Setting the strain normal to the plane of Ni3Pd2PtSi3 (Pm) by biaxial strain in the (001) plane

This memo records a search for the biaxial strain in the (001) plane at which Ni3Pd2PtSi3 (Pm) has a strain normal to the plane of 2.5 %, within 0.3 %, using PBE in VASP. The set of permitted settings is -2, -1, +1 and +2 %. Runs outside this set are not possible.

Run 1 at +2 %: -2.6 %. The current value is too low. Since a crystal that is stretched in a plane usually gets thinner across it, the next run uses +1 %. It gives -1.3 %.

From a straight line through the two latest results, the target falls at roughly -1.9 %. The closest available setting is -2 %. It yields 2.6 %. This satisfies the tolerance, so no further runs are needed. Total: three runs.